**Finding a crystal with a target formation energy among crystals of space group P-3m1**

This search runs through 9 crystals of space group P-3m1, one r2SCAN calculation in the unnamed plane-wave code at a time, until a formation energy of −1.734 eV/atom, within 0.070 eV/atom, turns up. The table below shows the mean nearest-neighbour distance of every candidate, taken from earlier calculations.

<table>
<tr><th>candidate</th><th>mean nearest-neighbour distance (Å)</th></tr>
<tr><td>Cs2PtC2</td><td>2.233</td></tr>
<tr><td>MgHfAl2O6</td><td>1.895</td></tr>
<tr><td>VMo3N4</td><td>2.131</td></tr>
<tr><td>GaInCu2O4</td><td>1.902</td></tr>
<tr><td>Hf3CN2</td><td>2.262</td></tr>
<tr><td>Sc2AlN3</td><td>2.162</td></tr>
<tr><td>HfMo3N4</td><td>2.193</td></tr>
<tr><td>Ba2Sr7</td><td>4.183</td></tr>
<tr><td>AlInCu2O4</td><td>1.897</td></tr>
</table>

Among crystals of space group P-3m1, a larger mean nearest-neighbour distance mostly goes with a higher formation energy, according to earlier results. The search uses this to pick its next candidate. We begin with MgHfAl2O6, which gives −3.171 eV/atom. Since the value lies below the target, we choose Hf3CN2 for its larger mean nearest-neighbour distance, 2.262 Å. Its result is −1.686 eV/atom. With that, the search finds its crystal and ends.